# Target density of FeAsS (P2_1/c): search over the biaxial strain in the (001) plane

At which biaxial strain in the (001) plane does FeAsS (P2_1/c) reach a density of 6.54 g/cm³, within 0.02 g/cm³? This is answered with PBEsol calculations in the unnamed code. Only the settings -2.25, -1.5, -0.75 and 0 % are available for calculation.

Starting at 0 %, the result is 6.51 g/cm³. The search has so far given a value that is too low. We used the fact that stretching a crystal usually lowers its density to choose the next setting. That setting is -0.75 %. The result is 6.59 g/cm³. The results for -0.75 % and 0 % lie on either side of the target of 6.54 g/cm³. These two settings are neighbours in the available set. Both results miss the tolerance. The nearer one belongs to 0 % and equals 6.51 g/cm³. The target would be reached at about -0.28 % on a straight line between them.